Among 12 crystals of three elements, one with a mean nearest-neighbour distance within 0.0300 Å of 1.4541 Å is sought. Calculations are performed with rev-vdW-DF2 in VASP for a single candidate at a time. For all candidates, the mean atomic mass is available in advance, as shown below.

| candidate | mean atomic mass (u) |
|---|---|
| InAlN2 (P3m1) | 42.45 |
| Co3Ag2F8 (R-3m) | 41.89 |
| Co2OF2 (C2/m) | 34.37 |
| CdSn2O3 (P4/nmm) | 66.30 |
| MgReAs2 (R3m) | 90.09 |
| CrSbCl (P3m1) | 69.74 |
| Sn4Te3Se5 (Pm) | 104.37 |
| Ga2Sn2S5 (P-3m1) | 59.69 |
| Pd2NCl (P-6m2) | 65.57 |
| V2Sn3O8 (C2) | 45.08 |
| W3MoS8 (Pmm2) | 75.33 |
| AlB7N8 (Amm2) | 13.42 |

For crystals of three elements, earlier results indicate that the mean nearest-neighbour distance is mostly larger where the mean atomic mass is higher. This trend is used to choose the next candidate. For Sn4Te3Se5, the first candidate, the mean nearest-neighbour distance comes out as 2.7767 Å. This is too high, so a crystal with a lower mean atomic mass is taken next. The choice is AlB7N8, with a mean atomic mass of 13.42 u, and it gives 1.4666 Å. It is thus the crystal that was sought, and the search ends here.